We want the lattice parameter a of AlP (zinc blende) to equal 5.4690 Å, within 0.0100 Å. The setting we vary is the share of P replaced by As. Each run is a PBEsol calculation in the unnamed plane-wave code. Keep in mind that only a few settings are available. They are 0, 25, 50, 75 and 100 %.

At 50 %, the first calculation yields 5.5707 Å.

The target is lower than this. With only one run, the direction is unknown. So we also calculate at 25 %, which yields 5.5201 Å.

The last step went the right way. It did not go far enough. So we continue to 0 %, which gives 5.4704 Å.

This result is within the tolerance. No more runs are needed.